Target: an ionisation energy of 6.616 eV for Hf3SeS5 (single layer), within 0.010 eV. To get there, the biaxial strain in its plane is changed and each run is calculated in VASP 6.6.1 with HSE06. Relaxation of the structures was done separately, with PBEsol, before the runs listed here. The available settings are -0.75, 0, +0.75 and +1.5 %, and no others can be run.

At 0 % the result is 6.694 eV.

Too high so far, and one run does not show which way to go. A second run at -0.75 % gives 6.618 eV. Target reached, and the search ends after two runs.